Formation energy among crystals of four elements

Which of 13 crystals of four elements has a formation energy of −2.262 eV/atom, within 0.100 eV/atom? The formation energy is calculated for one candidate at a time, with SevenNet-0+D3(BJ) in SevenNet.

The mean nearest-neighbour distance of every candidate is known from earlier calculations. Here they are.

| candidate | mean nearest-neighbour distance (Å) |
|---|---|
| BaMgTe2O7 (Ama2) | 2.008 |
| GaBP2O8 (P-4) | 1.542 |
| WMoSe2S2 (P3m1) | 2.452 |
| Bi2Sb2Te3S3 (R3m) | 2.918 |
| SiGe3N4O2 (P1) | 1.739 |
| AlGaSbP (I2_12_12_1) | 2.439 |
| SrLi3GaTe4 (P-43m) | 2.765 |
| Al4TeSeS2 (R3m) | 2.429 |
| LaYGeI2 (R3m) | 3.054 |
| Al2Ga2SbAs3 (R3m) | 2.466 |
| ScAl2GaO6 (R3) | 1.902 |
| Zr2SiSnO8 (Imm2) | 1.923 |
| ScSb3Te5Se (Cm) | 2.875 |

We choose by mean nearest-neighbour distance. For crystals of four elements, a larger mean nearest-neighbour distance has mostly gone with a higher formation energy.

First candidate: SrLi3GaTe4. Result: −0.697 eV/atom. This is too high, so we need a smaller mean nearest-neighbour distance. BaMgTe2O7 has 2.008 Å. Its result is −1.916 eV/atom. Draw a straight line through the last two results. It meets the target at a mean nearest-neighbour distance of about 1.793 Å. So we try SiGe3N4O2, whose mean nearest-neighbour distance is 1.739 Å. It gives −0.925 eV/atom. This is further from the target, not closer. So the mean nearest-neighbour distance is not the only factor. We go on with the search after SiGe3N4O2. With the result above the target, GaBP2O8 follows, having a mean nearest-neighbour distance of 1.542 Å, which is smaller. Its result is −2.235 eV/atom. So this is the crystal we wanted. It meets −2.262 eV/atom.